Among 9 crystals that contain scandium, a crystal with an effective electron mass within 0.02 mₑ of 0.38 mₑ is sought. Each candidate is calculated in turn with rev-vdW-DF2, using VASP. For each candidate, the band gap from earlier calculations is given in the table.

| candidate | structure | band gap (eV) |
|---|---|---|
| ScSbTeSe2 | P2/m | 0.32 |
| ScSnBiTe4 | R3m | 0.49 |
| Sc4Te5Se | Cm | 0.38 |
| Sc2GeSb2Se7 | P-3m1 | 0.41 |
| Sc2BiIO4 | P4/mmm | 2.11 |
| Sc2TeSe2 | R-3m | 0.91 |
| ScBiSb2Te6 | R3m | 0.45 |
| Sc2Ge2O5 | P-3m1 | 1.01 |
| Sc2Ge2S5 | P-3m1 | 0.94 |

Earlier results for crystals that contain scandium show that those with a larger band gap mostly have a larger effective electron mass. This trend guides the choice of candidates.

The search begins with Sc2TeSe2. Its effective electron mass is 0.68 mₑ.

This is too high, so a crystal with a smaller band gap is next: Sc4Te5Se, with a band gap of 0.38 eV. It gives 0.50 mₑ.

The result exceeds the target. The next candidate therefore has a smaller band gap: ScSbTeSe2 (0.32 eV), which gives 0.39 mₑ.

This result lies within the tolerance, so this crystal is the one looked for.